Tuning the mean nearest-neighbour distance of TaMo (CsCl type) by biaxial strain in the (111) plane

I ask at which biaxial strain in the (111) plane the mean nearest-neighbour distance of TaMo (CsCl type) reaches 2.7498 Å, within 0.0030 Å, and answer it with SevenNet-l3i5 calculations in SevenNet 0.13.0. I can only run calculations at the following settings: 0, +0.5, +1 and +1.5 %.

Beginning with +0.5 %, I get 2.7840 Å.
Too high. To find the direction I need a second point, and at +1.5 % I obtain 2.7513 Å.
This is within the tolerance, so I stop here.